At which share of Sc replaced by In does the volume per atom of ScN (rock salt) come to 11.87 Å³, within 0.06 Å³? This is answered by r2SCAN calculations carried out in VASP. Results can be obtained at 0, 33.3, 66.7 and 100 % and at no intermediate or additional settings.

A first run is made at 0 %, giving 11.47 Å³. With the end of the range already tried and found too low, the remaining settings all lay on one side. Of these, 66.7 % was chosen next. It gave 12.30 Å³.

The linear estimate based on the last two runs is 32 %. Taking the nearest available setting, 33.3 %, yields 11.88 Å³. Since the target is reached within the tolerance, the search is complete.